# Search over biaxial strain in its plane for the target maximum zone-centre phonon frequency without LO shift of GaSbTeSe2 (single layer)

This search looks for the biaxial strain in its plane at which the maximum zone-centre phonon frequency without LO shift of GaSbTeSe2 (single layer) comes to 198.38 cm⁻¹, within 1.00 cm⁻¹, using PBE in GPAW. The available runs cover 0, +1.5, +3 and +4.5 % and no other settings.

The search begins at 0 %, with a result of 212.67 cm⁻¹.
Because the first run already sits at an extreme setting and its value is too high, the search can only move in one direction. The next run takes +1.5 % and yields 205.25 cm⁻¹.
The last two runs, joined by a straight line, point to roughly +2.9 %. At +3 %, the nearest available setting, the result is 197.80 cm⁻¹.
With the result inside the tolerance around the target of 198.38 cm⁻¹, the search finishes after three runs.